This part records a search among 10 crystals that contain gallium for a Debye temperature of 257 K, within 10 K. Each candidate was calculated on its own with PBE+D3(BJ) in CP2K 2026.2. Here are the candidates with their mean atomic mass, which I had before the search.

| candidate | structure | mean atomic mass (u) |
|---|---|---|
| GaInSbP | Pmm2 | 84.32 |
| GaP | zinc blende | 50.35 |
| AlGaSbAs | Pm | 73.35 |
| AlGaInP3 | Imm2 | 50.74 |
| Al2GaInO6 | R3 | 33.45 |
| Ga3AsP2 | Imm2 | 57.67 |
| GaBSbAs | R3m | 69.30 |
| GaPO4 | I-4 | 27.45 |
| GaCu2BSe4 | I-4 | 65.44 |
| GaAlN2 | P-4m2 | 31.18 |

In my earlier results for crystals that contain gallium, those with a higher mean atomic mass mostly have a lower Debye temperature. I used this to guide the choice, but only within crystals that contain gallium. I started with Al2GaInO6, whose Debye temperature came out as 674 K. Too high. I picked GaInSbP next, with a higher mean atomic mass of 84.32 u, and obtained 264 K. This crystal is the one I was looking for, so the search ends here.